## The maximum zone-centre phonon frequency without LO shift of crystals of two elements: selection of a crystal with the wanted value

Among 13 crystals of two elements, one with a maximum zone-centre phonon frequency without LO shift of 1206.41 cm⁻¹ within 40.00 cm⁻¹ is searched for. Each candidate is calculated in turn with PBE using VASP 6.6.1. The table below lists the volume per atom of every candidate, as obtained in earlier calculations.

| candidate | structure | volume per atom (Å³) |
|---|---|---|
| AlCl3 | ReO3 type | 25.74 |
| NiCu3 | I4/mmm | 11.65 |
| TeO2 | P4_32_12 | 15.74 |
| Cu2Pt | CdI2 type | 13.44 |
| NiSi | CsCl type | 11.41 |
| SiC7 | P-43m | 6.92 |
| GeSn | wurtzite | 29.95 |
| CoB | Cmcm | 7.80 |
| Hf2Co | antifluorite | 19.58 |
| VO2 | rutile | 9.97 |
| InBi | zinc blende | 40.26 |
| NiBi2 | C2/m | 24.41 |
| ErH2 | fluorite | 11.92 |

Earlier results for crystals of two elements show that those with a larger volume per atom mostly have a lower maximum zone-centre phonon frequency without LO shift. This is used to guide the choice of candidates. The search starts with GeSn, for which 222.92 cm⁻¹ is obtained. This is too low, so a crystal with a smaller volume per atom is taken next: SiC7, with 6.92 Å³. It gives 1211.34 cm⁻¹. With two runs made in total, this crystal is identified as the one sought.